We seek the strain along [0001] under uniaxial stress at which the volume per atom of YGe2SbTe5 (P3m1) comes to 30.661 Å³, within 0.020 Å³. Each run is a calculation with rev-vdW-DF2 in VASP 6.6.1. Only the settings 0, +0.8, +1.6 and +2.4 % can be computed.

The first run, at 0 %, gives 30.279 Å³. At this stage the value is too low. Because stretching a crystal usually gives it more volume, the search moves to +1.6 %. The result is 30.519 Å³. A straight line through the last two runs reaches the target at about +2.55 %. The nearest available setting is +2.4 %, and it gives 30.657 Å³. This value is close enough to the target of 30.661 Å³. No further run is needed.